# Screening crystals that contain nickel by net spin moment per atom

Goal: find, among 11 crystals that contain nickel, a crystal whose net spin moment per atom is within 0.04 μB of 0.74 μB. The net spin moment per atom of each candidate is calculated separately with PBEsol in SIESTA. Lattice parameters and atomic positions were fixed at the values from an LDA relaxation. Earlier calculations give the density of states near the Fermi level of each candidate, listed below.

```
candidate   structure  DOS within 0.2 eV of the Fermi level (states/eV per atom)
Fe3CoNiPd        Amm2                                                        0.9
CoNi2Pd3         C2/m                                                        1.3
MnCoNi3Pd3      P-4m2                                                        1.4
CrFeNi4Pt2       Pmmm                                                        1.1
CoNi4PdPt2       Pmmm                                                        1.3
CoNi4Pt2Ru       Pmmm                                                        1.5
FeNi4PdPt2       Pmmm                                                        1.1
TiFeNi4Pt2       Pmmm                                                        0.6
Fe3NiB2          Fmm2                                                        0.8
MnCoNi3Pt3      P-4m2                                                        1.4
FeCoNi4Pt2       Pmmm                                                        1.2
```

The search draws on a trend seen earlier for crystals that contain nickel: a higher density of states near the Fermi level mostly comes with a smaller net spin moment per atom.

1. Candidate 1, CrFeNi4Pt2, yields 0.83 μB.
2. The result exceeds the target. Moving to a higher density of states near the Fermi level, we take FeCoNi4Pt2 (1.2 states/eV per atom), which gives 1.04 μB.
3. Contrary to the rule of thumb, FeCoNi4Pt2 lies further from the target than the previous candidate. The density of states near the Fermi level evidently does not decide the outcome alone, and the search goes on. Since the value is above the target, the next candidate has a higher density of states near the Fermi level: MnCoNi3Pd3 at 1.4 states/eV per atom, giving 0.03 μB.
4. To bring the value up, CoNi2Pd3 is chosen for its lower density of states near the Fermi level of 1.3 states/eV per atom. It yields 0.72 μB.

This is the crystal the search was looking for.